## Which of the crystals that contain indium reaches a given elastic constant C33

Using MACE-MPA-0 in MACE 0.3.16, we work through 10 crystals that contain indium, one at a time, in search of an elastic constant C33 of 212.74 GPa within 6.00 GPa.

The table below collects the volume per atom of every candidate from earlier calculations.

```
candidate    structure  volume per atom (Å³)
InNi2Ag          P-6m2                 16.66
Ga2In3Sb5          R3m                 33.59
In6AsP5           P3m1                 27.17
Al2GaIn3As6      P-4m2                 26.47
InAgPt2         P4/mmm                 17.13
Ga3InO6             R3                 10.73
In2Ag3Sn        P4/mmm                 21.69
ScMnIn2Ni4        R-3m                 14.78
InSn3            I-42d                 28.25
GaInSbN            R3m                 22.22
```

For crystals that contain indium, earlier results link a larger volume per atom to a mostly lower elastic constant C33, and the search relies on this link. The search starts at InAgPt2, whose elastic constant C33 is 176.70 GPa. The result is too low. A smaller volume per atom points to ScMnIn2Ni4, with 14.78 Å³, and the calculation gives 223.79 GPa. From a linear estimate through the last two results, the target lies at a volume per atom of about 15.33 Å³. The closest remaining crystal, InNi2Ag (16.66 Å³), gives 176.89 GPa. None of the untried candidates has a volume per atom between 14.78 Å³ and 16.66 Å³, the range in which the results so far and the search rule place the wanted crystal. The search therefore ends after three runs without finding it. The closest value belongs to ScMnIn2Ni4, at 223.79 GPa.